Target: a Debye temperature of 266 K, within 9 K. Candidates: 12 crystals of two elements. Method: PBE in GPAW, one candidate per run.

Earlier calculations give the mean nearest-neighbour distance of each candidate:

```
candidate            mean nearest-neighbour distance (Å)
LaZn (CsCl type)                                    3.26
NaGe2 (CdI2 type)                                   2.73
LuGa3 (Cu3Au type)                                  2.98
Si3N4 (P6_3/m)                                      1.75
PtSn2 (fluorite)                                    2.83
MnTe (rock salt)                                    2.87
GaAs (zinc blende)                                  2.50
LuAl3 (Cu3Au type)                                  2.96
PtRe (Pmma)                                         2.71
PtW3 (Cu3Au type)                                   2.82
K2Se (antifluorite)                                 3.34
AlAg3 (Cu3Au type)                                  2.89
```

Earlier results for crystals of two elements show that a larger mean nearest-neighbour distance mostly goes with a lower Debye temperature. This guides the choice. The search begins with K2Se, which gives 191 K. Below the target, the search moves to a smaller mean nearest-neighbour distance and takes LaZn (3.26 Å). This gives 224 K. Since the value is too low, we try LuGa3. Its mean nearest-neighbour distance of 2.98 Å is smaller. The result is 264 K. The tolerance is met. The search is complete after three runs.